# Finding a target band gap among crystals that contain oxygen

Candidates come from a set of 14 crystals that contain oxygen, and vdW-DF-C09 calculations in SIESTA give the band gap of each in turn until one reaches 1.9 eV, within 0.1 eV. Earlier calculations give the formation energy of each candidate, as listed below.

| candidate | structure | formation energy (eV/atom) |
|---|---|---|
| VGaO4 | Cmmm | −2.2907 |
| SrTiSnPbO6 | P4/mmm | −2.5286 |
| Sr2SiO4 | I4/mmm | −3.1716 |
| Ba2ZrPbO6 | P4/mmm | −2.8063 |
| Ba2TaBiO6 | P2_1/c | −2.7183 |
| GaAgO2 | P4/mmm | −0.8373 |
| PbZrO3 | cubic perovskite | −2.7006 |
| In2MoO6 | P-31m | −1.7938 |
| Sc3ZnO | Pm-3m | −1.5796 |
| NiH2O2 | P-3m1 | −0.9668 |
| ZrSnPb2O6 | P4mm | −2.1549 |
| MgSnO2 | P4mm | −1.9729 |
| HfO2 | fluorite | −3.7772 |
| Tl2MoO6 | P-31m | −1.2482 |

The choice follows a trend in earlier results for crystals that contain oxygen: where the formation energy is higher, the band gap is mostly smaller.

A calculation on HfO2 opens the search and returns 3.7 eV. Since the value is too high, the next choice is PbZrO3, with a higher formation energy of −2.7006 eV/atom. The calculation returns 2.3 eV. From a straight line through the two latest points, the target lies at a formation energy of about −2.3930 eV/atom. Among the rest, VGaO4 with −2.2907 eV/atom is closest. It returns 0.4 eV. Joining the last two results by a straight line gives a formation energy of roughly −2.6143 eV/atom. We take SrTiSnPbO6 (−2.5286 eV/atom), the nearest candidate left, and obtain 1.8 eV. After four runs, SrTiSnPbO6 reaches 1.8 eV and so meets the target of 1.9 eV.